For SiO2 (rutile), runs with PBEsol in FLEUR MaX-R8.1 search for the strain along [100] under uniaxial stress that brings the minimum direct gap to 5.40 eV, within 0.02 eV. Runs are possible only at -3, -1.5, 0, +1.5 and +3 %.

First run: +1.5 %, giving 5.26 eV. With the value below target and no direction yet known, a run at +3 % follows and yields 5.22 eV. Following a straight line through the last two runs leads to about -3.8 %. At -3 %, nearest to that, the result is 5.53 eV.

Drawing a straight line through the last two points puts the target near -0.5 %, so 0 % comes next and gives 5.32 eV. From the last two results, a straight line suggests roughly -1.1 %. The nearest choice is -1.5 %, which gives 5.41 eV. The target of 5.40 eV is met within the tolerance, and the search is complete after five runs.